The task is to find out at which strain along [001] under uniaxial stress the volume per atom of ThGa (Pnma) equals 24.90 Å³, within 0.02 Å³, using calculations with PET-MAD-S 1.6 in UPET 0.3.1. We can only run the calculations at the following settings: -1.5, -0.75, 0, +0.75 and +1.5 %. Values in between are not available.

We start at 0 % and get 24.81 Å³.

So far the value is too low. Here some physics helps: stretching a crystal usually gives it more volume. Following that, we try +0.75 % and get 24.90 Å³.

This result is within the tolerance, and we are done after two runs.